At which biaxial strain in the (001) plane does the density of ZnIn2Se4 (I-4) come to 5.385 g/cm³, within 0.010 g/cm³? This was answered with PET-OMAD-S calculations in UPET 0.3.1. Runs were possible only at -2, -1, 0, +1 and +2 %.

At 0 %, the first run gave 5.479 g/cm³. The last value came out too high. As stretching a crystal usually lowers its density, the appropriate side was clear, and +2 % produced 5.379 g/cm³. That met the target of 5.385 g/cm³ within the tolerance, which closed the search.